Calculations with rev-vdW-DF2 in Quantum ESPRESSO, done one candidate at a time, were used to find which of 11 single layers has an electron affinity of 2.5 eV, within 0.1 eV.

The band gap of each candidate is known from earlier calculations:

```
candidate,band gap (eV)
CdCl2,3.794
BaSn2PbF8,4.300
PbBrF,2.977
GePbO2,2.397
PbSeO3,3.601
MgSn2O3,2.084
CdBr2,3.169
TlF,3.605
AsN,1.862
La2GeBr2,0.411
ScSiTe3,0.575
```

The choice is guided by earlier results for single layers, where a larger band gap mostly came with a smaller electron affinity.

First candidate: ScSiTe3, with an electron affinity of 4.9 eV. Too high, so next a crystal with a larger band gap: PbSeO3 (3.601 eV), which gives 2.6 eV. That is close enough to 2.5 eV to be within the tolerance, so this crystal is the one sought.